## Finding the biaxial strain in the (0001) plane at which Ge (P6_3/mmc) reaches a given density

At what biaxial strain in the (0001) plane does the density of Ge (P6_3/mmc) reach 5.510 g/cm³, to within 0.010 g/cm³? We answer this with calculations using Tersoff in LAMMPS. We are restricted to the settings -3, -2, -1 and 0 %, and no other runs can be performed.

At 0 %, the starting point, the result is 5.330 g/cm³. So far the value is too low. Since stretching a crystal usually lowers its density, the next setting should lie on the side that corrects this, and we therefore try −2 %, which gives 5.505 g/cm³. That is close enough to 5.510 g/cm³ to meet the tolerance, and the search is therefore finished.